## A search over crystals of space group Pnma that contain phosphorus for a given formation energy

We want to find, among 10 crystals of space group Pnma that contain phosphorus, one with a formation energy of −0.61 eV/atom, give or take 0.08 eV/atom. I calculate the formation energy with PBEsol in Quantum ESPRESSO for one candidate after the other. We already know the mean atomic mass of all the candidates. They are listed here:

| candidate | mean atomic mass (u) |
|---|---|
| LiCdPO4 | 31 |
| LiVPO5 | 21 |
| CoWP | 91 |
| NbPO5 | 29 |
| LiMnPO4 | 22 |
| Ca3PN | 33 |
| LiZnPO4 | 24 |
| CrP | 41 |
| CoP | 45 |
| WP | 107 |

In earlier results for crystals of space group Pnma that contain phosphorus, the ones with a higher mean atomic mass were mostly also the ones with a higher formation energy, and that guided the order of the search.

Starting with LiZnPO4, the result was −2.18 eV/atom.

The value is too low, so the next choice was CoWP, whose mean atomic mass is higher at 91 u. It came out at −0.54 eV/atom.

That matches the target of −0.61 eV/atom within the tolerance, so this is the crystal I was looking for. It took two runs to find it.